This section searches 12 crystals that contain lead for one whose bulk modulus is 174.5 GPa, within 5.0 GPa. Each candidate is calculated separately with PBE in VASP. The candidates and their volumes per atom, taken from earlier calculations, are as follows.

| candidate | structure | volume per atom (Å³) |
|---|---|---|
| Pt3Pb | Cu3Au type | 17.598 |
| CdPb3S4 | R-3m | 25.401 |
| BaPb3Se4 | Pm-3m | 31.860 |
| CaPbTe2 | P4/mmm | 34.225 |
| CdPbSe2 | P4/mmm | 26.986 |
| AgAuPb2 | Heusler | 24.512 |
| La3PbC | Pm-3m | 28.807 |
| Hg2PbP2 | P-4m2 | 24.220 |
| MgPb3 | P-6m2 | 29.711 |
| Mg3SnPb2Se6 | C2/m | 25.146 |
| FeRu2Pb | Heusler | 15.724 |
| BaNb2PbO6 | Fm-3m | 13.787 |

For crystals that contain lead, a larger volume per atom has in earlier results usually been accompanied by a lower bulk modulus. The next candidate was selected accordingly. The first candidate is AgAuPb2, with a calculated bulk modulus of 57.8 GPa. This result is too low, so a crystal with a smaller volume per atom is taken next: BaNb2PbO6, with 13.787 Å³. It gives 174.0 GPa. Its value lies within the tolerance, and it is thus the crystal sought.